Calculations with PBEsol in VASP 6.6.1 are used to find, among 9 films that contain nitrogen, one with an ionisation energy of 3.821 eV within 0.060 eV. Each calculation treats a single candidate. Earlier calculations provide the band gap for all candidates. These values are collected below.

| candidate | crystal structure | film | band gap (eV) |
|---|---|---|---|
| AlGaInN3(11-20) | P3m1 | 8.1 Å | 1.0 |
| Hf2SN2(11-20) | P6_3/mmc | 3.6 Å | 1.1 |
| AlAsN2O(010) | Cc | 5.8 Å | 1.8 |
| AlGa2N3(11-20) | P3m1 | 6.3 Å | 1.9 |
| Zn2GaPN4(100) | I-4 | 8.9 Å | 0.7 |
| Al2GaN3(110) | – | 9 Å, Ga at the surface | 0.4 |
| Sc3In2N5(100) | C2/m | 14.0 Å | 0.3 |
| ZnSiN2(11-20) | P3m1 | 6.1 Å | 1.3 |
| Ga3NO3(0001) | P6_3/m | 6.2 Å | 1.7 |

Among films that contain nitrogen, a larger band gap has mostly gone with a higher ionisation energy in earlier results, and the choice is made accordingly.

For AlAsN2O(010), the first candidate, the calculation gives 6.178 eV.

This is too high, so a crystal with a smaller band gap is taken next: Sc3In2N5(100), with a band gap of 0.3 eV. It gives 3.849 eV.

With this result the search among the crystals is complete, after two runs.